Which of 11 crystals of space group P6_3/mmc has a longitudinal speed of sound of 4.764 km/s, within 0.100 km/s, was determined by calculating the longitudinal speed of sound of the candidates one by one with PET-OMat-S in UPET 0.3.1.

Earlier calculations provide the volume per atom for every candidate. These values are given below.

| candidate | volume per atom (Å³) |
|---|---|
| Zr2TaC | 17.240 |
| GaN | 11.621 |
| CrMoN2 | 9.063 |
| Zr2VC | 16.293 |
| SrRhAs | 23.792 |
| Hf2AlN | 15.841 |
| SrIrAs | 23.892 |
| Zr2NbC | 17.388 |
| LaGaAu | 23.943 |
| YTi2N | 16.716 |
| ScReC2 | 10.852 |

Earlier results for crystals of space group P6_3/mmc show that those with a larger volume per atom mostly have a lower longitudinal speed of sound. This trend was used to guide the choice of candidates.

A value of 7.064 km/s was obtained for the first candidate, ScReC2.

Since the value exceeded the target, Zr2NbC, with a larger volume per atom of 17.388 Å³, was calculated next, yielding 4.992 km/s.

The result lay above the target. Accordingly, a candidate with a larger volume per atom was selected, namely SrRhAs (23.792 Å³), which gave 4.046 km/s.

The search did not yield the wanted crystal. According to the rule followed and the results collected, its volume per atom should lie between 17.388 Å³ and 23.792 Å³. No candidate that remains untried has a volume per atom in this interval. The closest result was obtained for Zr2NbC, for which 4.992 km/s was computed.